Calculations with PBE in VASP are used to find the biaxial strain in the (001) plane that gives Hf3Ti5Si8 (Pm) a volume per atom of 15.88 Å³, with a tolerance of 0.02 Å³. Runs are available at 0, +0.5, +1 and +1.5 % and at no intermediate or further settings.

A first run at 0 % results in 15.81 Å³. It is known that stretching a crystal usually gives it more volume. With the current value too low, this points to +1 % as the next setting. The run gave 16.05 Å³. From the last two runs, a linear estimate gives roughly +0.29 %. The next run is therefore at +0.5 %, the nearest possible setting, and gives 15.93 Å³. The target of 15.88 Å³ lies between the results for 0 % and +0.5 %, which are neighbouring settings, but neither result is within the tolerance. The closest is +0.5 %, with 15.93 Å³. A straight line between the two results reaches the target at about +0.29 %.